**Screening of crystals of space group P2/c that contain oxygen for minimum direct gap**

The objective is to find, among 9 crystals of space group P2/c that contain oxygen, a crystal whose minimum direct gap is 4.16 eV within 0.03 eV. Each candidate is calculated separately with PBEsol in GPAW. The table below lists the known mean atomic mass for each candidate.

```
candidate  mean atomic mass (u)
TaAlO4                       45
NbInO4                       45
ZrHfO4                       56
YTaO4                        56
LuNbO4                       55
ZrTiO4                       34
TaInO4                       60
LaTaO4                       64
ScTaO4                       48
```

For crystals of space group P2/c that contain oxygen, earlier results indicate that the minimum direct gap is mostly larger where the mean atomic mass is higher. This trend is used to select the next candidate.

The search begins with ZrTiO4. Its minimum direct gap is calculated as 2.84 eV. The result lies below the target, so ZrHfO4 is taken next because of its higher mean atomic mass of 56 u. It gives 4.16 eV. The crystal sought has thus been found after two runs.